Among 13 crystals that contain boron, we look for one whose minimum direct gap comes to 5.660 eV, allowing 0.300 eV. The minimum direct gap is obtained with rSCAN in VASP, candidate by candidate.

Each candidate has a formation energy known from earlier calculations. These values appear in the following table.

| candidate | structure | formation energy (eV/atom) |
|---|---|---|
| LiBF4 | P-43m | -3.139 |
| AlBN2 | P3m1 | -1.156 |
| GaBP2 | P-4m2 | -0.271 |
| InB3N4 | P-43m | -0.310 |
| BPO4 | I-4 | -2.546 |
| GaB3P4 | P-43m | -0.274 |
| Al3B2As3P2 | R3m | -0.269 |
| AlBN2 | Cm | -1.193 |
| B2BiAs | P-4m2 | 0.474 |
| BSbO4 | I-4 | -1.796 |
| BAsO4 | I-4 | -1.864 |
| AlBN2 | P-4m2 | -1.185 |
| AlB3N4 | P-43m | -1.152 |

Among crystals that contain boron, a higher formation energy has mostly gone together with a smaller minimum direct gap in earlier results, and the search makes use of this.

A first calculation, for LiBF4, yields a minimum direct gap of 10.415 eV. Above the target as it is, this result calls for a crystal with a higher formation energy. The choice falls on BSbO4, with -1.796 eV/atom, which gives 3.709 eV. A linear estimate from the two latest results places the target near a formation energy of -2.187 eV/atom. Among the remaining candidates, BAsO4 (-1.864 eV/atom) is closest, and its result is 5.851 eV. Since this falls within the tolerance, the search is complete and this crystal is the answer.